The question is which of 10 crystals that contain gallium reaches a minimum direct gap of 0.907 eV, within 0.050 eV. Each candidate is calculated in turn, with PBEsol+SOC in GPAW 26.7.0. These calculations start from structures relaxed with another method, r2SCAN.

The candidates, with their known mean atomic mass:

```
candidate          mean atomic mass (u)
NaGaO2 (P6_3/mmc)                  31.2
GaInN2 (P3m1)                      53.1
Ga2BSbAs2 (P3m1)                   70.3
YGaN2 (P3m1)                       46.7
GaN (rock salt)                    41.9
GaBSbAs (R3m)                      69.3
Ga2AsP (R3m)                       61.3
GaBAs2 (R3m)                       57.6
AlGaInAs3 (Imm2)                   72.7
Al3GaAs2P2 (Pm)                    45.3
```

Among crystals that contain gallium, a higher mean atomic mass mostly goes with a smaller minimum direct gap, according to earlier results. We use this to choose the next candidate.

Start with GaN. The run gives 2.725 eV.

The last result is too high, so the search moves to a higher mean atomic mass. AlGaInAs3 (72.7 u) gives 0.346 eV.

A straight line through the last two results puts the target at a mean atomic mass of about 65.4 u. Closest among those left is GaBSbAs (69.3 u), which gives 0.642 eV.

Below the target. Next candidate: Ga2AsP, with a lower mean atomic mass of 61.3 u. Result: 0.894 eV.

It meets the target of 0.907 eV within the tolerance. The search stops after four runs.